Finding the right thickness of a film with (11-20) faces for a chosen mean nearest-neighbour distance in HfNbC2 (P-6m2)

We look for the thickness of a film with (11-20) faces that gives HfNbC2 (P-6m2) a mean nearest-neighbour distance of 2.190 Å, within 0.003 Å. Each run is a PBE calculation in Quantum ESPRESSO. Runs were possible at a fixed set of settings only. These were 4.8, 6.4, 8 and 9.6 Å.

A first calculation at 8 Å gives 2.177 Å.

The result is below the target. We need a second point to learn the direction. At 9.6 Å, we get 2.188 Å. That is within the tolerance, and the search ends.